For In3SbP2 (P3m1), we want a strain normal to the plane of -0.7 % (within 0.1 %) and ask which biaxial strain in the (0001) plane gives it. Calculations with LDA in SIESTA 5.4.2 were used to find out. Our choice was restricted to the settings we could actually run, which were -2, -1, +1 and +2 %.

The run at -2 % comes out at 1.3 %. So far the value is too high. We know that a crystal that is stretched in a plane usually gets thinner across it, so the next step was -1 %, which gave 0.6 %. Drawing a straight line through the last two results puts the target near +0.9 %, so we ran the closest available setting, +1 %, and got -0.6 %. That is within the tolerance, so the search stops here.